## Searching films with (001) faces for a crystal with a wanted ionisation energy

We search 11 films with (001) faces for one with an ionisation energy of 3.879 eV (to within 0.100 eV), calculating candidates one by one with PBEsol in GPAW 26.7.0.

Earlier calculations provide the following band gaps for the candidates.

\begin{tabular}{lrrr}
\hline
candidate & crystal structure & film & band gap (eV) \\
\hline
MgSn2O5(001) & Cmcm & 5.1 Å & 0.223 \\
CaSeO4(001) & I4\_1/a & 8.7 Å & 3.556 \\
Rb2CuBr2Cl2(001) & Cmce & 3.6 Å & 0.647 \\
CaF2(001) & Pnma & 13.9 Å & 6.561 \\
Sc2InN3(001) & Immm & 14.4 Å & 0.305 \\
C(001) & Ia-3 & 4.5 Å, H-capped & 2.789 \\
CdSnO3(001) & Pnma & 11.0 Å & 0.762 \\
SrH2(001) & Pnma & 7.2 Å & 2.941 \\
NaBH4(001) & P4\_2/nmc & 14.5 Å & 5.812 \\
Sn3S2O4(001) & – & 8 Å, S at the surface & 0.817 \\
CaMgO4(001) & P2\_1/c & 7.8 Å & 3.028 \\
\hline
\end{tabular}

We are guided by a trend from earlier results for films with (001) faces: a larger band gap mostly comes with a higher ionisation energy.

Starting with SrH2(001), we obtain an ionisation energy of 4.327 eV. The result is above the target. Next is C(001), with a smaller band gap of 2.789 eV, giving 3.902 eV. This crystal is the one we were looking for, and the search ends here after two runs.